The task is to identify which of 13 crystals that contain chlorine has a maximum zone-centre phonon frequency without LO shift within 20.0 cm⁻¹ of 660.0 cm⁻¹, calculating the maximum zone-centre phonon frequency without LO shift with PBEsol in VASP 6.6.1 for one candidate at a time. The candidates and their mean nearest-neighbour distances, as obtained in earlier calculations, are as follows.

| candidate | structure | mean nearest-neighbour distance (Å) |
|---|---|---|
| Rb2SnCl6 | Fm-3m | 2.6950 |
| Ca2ZnCl2O2 | I4/mmm | 2.3140 |
| BaSrCl4 | P4/mmm | 3.0425 |
| NaAgCl2 | R3m | 2.5718 |
| Li5NCl2 | R-3m | 2.1785 |
| NaSr2ClO6 | Fm-3m | 1.9412 |
| AlCl3 | R-3c | 2.3340 |
| LaCl3 | P6_3/m | 2.9158 |
| Pd2NCl | P-4m2 | 2.1121 |
| Ag2ClF | P4/mmm | 2.5033 |
| CuCl | zinc blende | 2.2931 |
| InAgAsCl | I2_12_12_1 | 2.5617 |
| NaAgCl2 | P4/mmm | 2.7447 |

The search draws on a trend seen earlier for crystals that contain chlorine: a larger mean nearest-neighbour distance mostly comes with a lower maximum zone-centre phonon frequency without LO shift.

1. Candidate 1, NaAgCl2 (R3m), yields 221.5 cm⁻¹.
2. That is too low, so a crystal with a smaller mean nearest-neighbour distance comes next: NaSr2ClO6, with a mean nearest-neighbour distance of 1.9412 Å. It gives 694.6 cm⁻¹.
3. A straight line through the last two results puts the target at a mean nearest-neighbour distance of about 1.9873 Å. Of the remaining crystals, Pd2NCl comes nearest (2.1121 Å) and gives 713.2 cm⁻¹.
4. The result for Pd2NCl departs from the expected trend, which shows that the mean nearest-neighbour distance is only a rough guide. The search proceeds. To bring the value down, Li5NCl2 is chosen for its larger mean nearest-neighbour distance of 2.1785 Å. It yields 657.6 cm⁻¹.

This value matches the target of 660.0 cm⁻¹ within the tolerance, so the search ends with this crystal.